### Searching crystals that contain gold for a target maximum zone-centre phonon frequency without LO shift

This page records a search among 8 crystals that contain gold for a maximum zone-centre phonon frequency without LO shift of 442.3 cm⁻¹, with a tolerance of 10.0 cm⁻¹. Each candidate is calculated in turn with PET-MAD-S 1.6 in UPET.

The table below lists the mean nearest-neighbour distance for each candidate, taken from earlier calculations.

| candidate | mean nearest-neighbour distance (Å) |
|---|---|
| Ca2AuC (Cmcm) | 2.6578 |
| RbAu3S2 (C2/m) | 2.4846 |
| In8CuAu (C222) | 2.7485 |
| AgAu3Se2 (R-3m) | 2.7292 |
| YTl2AuCl6 (Fm-3m) | 2.8425 |
| Au4PF (P-43m) | 2.2168 |
| HfZn2AuPd4 (R-3m) | 2.6850 |
| In2Au2PdSb (P-4m2) | 2.7963 |

Among crystals that contain gold, a larger mean nearest-neighbour distance has mostly gone with a lower maximum zone-centre phonon frequency without LO shift in earlier results. We use this to choose the next candidate.

A first calculation, for In8CuAu, yields a maximum zone-centre phonon frequency without LO shift of 163.8 cm⁻¹.

The result is too low. Choosing a smaller mean nearest-neighbour distance, we take Au4PF, whose mean nearest-neighbour distance is 2.2168 Å, and get 444.0 cm⁻¹.

The result meets the target of 442.3 cm⁻¹, so this is the crystal we wanted.